We search for the share of Nb replaced by Hf that gives NbMoN2 (P-6m2) a volume per atom of 10.72 Å³ within 0.02 Å³. The volume per atom is calculated with PBEsol in the unnamed code. Only the settings 0, 33.3, 66.7 and 100 % are available for calculation.

The search starts at 0 %, which gives 10.27 Å³. A value that is too low at the end of the range leaves only one direction open. This was the case for the first run. The next run used 66.7 %. The calculation gave 10.56 Å³. The direction was right, but the step was short. At 100 %, further on, the result is 10.73 Å³. The target is met within the tolerance. The search ends with this run. Exactly 10.72 Å³ corresponds to about 98.0 % when interpolated between the runs.

All runs described above are collected in the following table in chronological order.

```
share replaced (%)	volume per atom (Å³)
0	10.27
66.7	10.56
100	10.73
```